Looking through films that contain calcium for the right density of states near the Fermi level

To find which of 11 films that contain calcium reaches a density of states near the Fermi level of 0.434 states/eV per atom (within 0.020 states/eV per atom), I calculated candidates one after the other using PBEsol in GPAW.

Earlier calculations already give the mean nearest-neighbour distance of every candidate, listed below.

| candidate | crystal structure | film | mean nearest-neighbour distance (Å) |
|---|---|---|---|
| Ca2GeSn(010) | – | 9 Å, Ca at the surface | 2.874 |
| SrCaCdPt2(010) | Imm2 | 11.7 Å | 2.772 |
| Ca2AgGe(010) | Amm2 | 5.8 Å | 2.853 |
| BaCaGeSn(010) | – | 9 Å, Ba at the surface | 2.887 |
| Ca2GaSb(010) | Amm2 | 4.6 Å | 2.859 |
| CaGa(100) | Cmcm | 7.9 Å | 2.841 |
| Ca2Cu(010) | Pnma | 8.3 Å | 2.747 |
| CaZn2Ge2(100) | P4/nmm | 6.3 Å | 2.629 |
| Ba2Ca5(110) | – | 14 Å, Ba at the surface | 3.802 |
| Ca3Al5Cd2Si5(11-20) | – | 10 Å, Cd at the surface | 2.632 |
| CaAg(001) | Cmcm | 18.3 Å | 2.955 |

Earlier results for films that contain calcium show that those with a larger mean nearest-neighbour distance mostly have a higher density of states near the Fermi level as well, so I used that to guide the choice.

1. First up was Ca2GeSn(010), with a result of 0.663 states/eV per atom.
2. With the result too high, CaZn2Ge2(100) came next because of its smaller mean nearest-neighbour distance (2.629 Å). It gave 0.420 states/eV per atom.

That puts it within the tolerance, so I stopped the search with this crystal.